We look for the thickness of a film with (110) faces that brings the ionisation energy of BAs (zinc blende) to 5.338 eV, to within 0.006 eV, with LAK calculations run in VASP. Before the property calculations, each structure was relaxed with r2SCAN. Only 6.8, 11.8, 16.9 and 22 Å are available as settings for the runs.

We start at 6.8 Å and obtain 5.567 eV.
Since the first run, at an extreme setting, came out too high, the search can only move in one direction. 16.9 Å is next and yields 5.353 eV.
The step was in the right direction but fell short. Continuing to 22 Å gives 5.338 eV.
The result is close enough to 5.338 eV, and the search ends here.